Using the unnamed code and r2SCAN, we sought the strain along [0001] under uniaxial stress at which the electronic permittivity of TeO3 (R-3c) comes to 4.622, with a tolerance of 0.006. The possible settings are 0, +1, +2 and +3 %, and no others.

Starting at 0 %, we obtain 4.544. Since the first run was already at an end of the range and came out too low, all remaining settings lie on one side. +1 % is next and gives 4.580. A straight line through the last two runs reaches the target near +2.2 %. The nearest available setting, +2 %, gives 4.622. That is within tolerance, so no further run is needed. The search took three runs.